Data for crystals that contain zirconium: locating a given minimum direct gap

The aim is to find which of 11 crystals that contain zirconium has a minimum direct gap of 0.89 eV, to within 0.10 eV. The minimum direct gap is calculated with optB88-vdW in VASP 6.6.1, one candidate at a time. Each structure had first been relaxed with PBE+D3(BJ).

Each candidate is listed below together with its mean atomic mass, which is already known.

```
candidate	mean atomic mass (u)
ZrHfSeS3 (Cm)	74.1
ZrHfCl8 (P2)	55.3
ZrHfBr8 (P2)	90.9
ZrHfF8 (P2)	42.2
ZrHfS4 (C2/m)	66.3
ZrCl4 (P2/c)	46.6
ZrHfI8 (P2)	128.5
ZrGeTe4 (Cmc2_1)	112.4
ZrHfS4 (P2/m)	66.3
Zr2SeS3 (P3m1)	59.6
ZrPtSe2S2 (P3m1)	84.7
```

Previous work on crystals that contain zirconium shows that a higher mean atomic mass usually goes with a smaller minimum direct gap. Within crystals that contain zirconium, this serves as a guide when choosing which candidate to calculate.

First, ZrHfCl8 is calculated, giving a minimum direct gap of 3.57 eV. The value is too high. A crystal with a higher mean atomic mass is taken next, ZrPtSe2S2 (84.7 u), and gives 0.89 eV. This is the crystal sought, as its value is close enough to 0.89 eV.